Finding the biaxial strain in the (100) plane at which SiO2 (I-42d) reaches a given density

At which biaxial strain in the (100) plane does the density of SiO2 (I-42d) come to 2.14 g/cm³, within 0.01 g/cm³? This is found out here by a series of calculations with PBEsol, carried out in GPAW. The choice of settings is limited, since a run can be set up only at -2.4, -1.2, 0, +1.2 and +2.4 %.

The first run is made at -1.2 %, and a value of 2.26 g/cm³ is obtained. So far the result is too high. It is known that stretching a crystal usually lowers its density. Accordingly, +1.2 % is tried next, and 2.14 g/cm³ is obtained. The required accuracy has been reached, and the search is finished with two runs.